**Strain along [1-100] under uniaxial stress needed for a given minimum optical phonon frequency in ZrSiC2 (P3m1)**

Question: at which strain along [1-100] under uniaxial stress does the minimum optical phonon frequency of ZrSiC2 (P3m1) reach 38.07 cm⁻¹, within 0.50 cm⁻¹? Calculations with PBE in VASP answer it. Only the settings 0, +1, +2 and +3 % are available for runs.

Starting at +3 %, the result is 40.64 cm⁻¹.

With the first run at the edge of the range already too high, the remaining candidates all lie on one side. The next is +1 %, with 36.33 cm⁻¹.

A linear estimate from the last two runs gives about +1.8 %. The next run uses the nearest setting, +2 %, and gives 38.22 cm⁻¹.

This meets the target: +2 % gives 38.22 cm⁻¹, after three runs.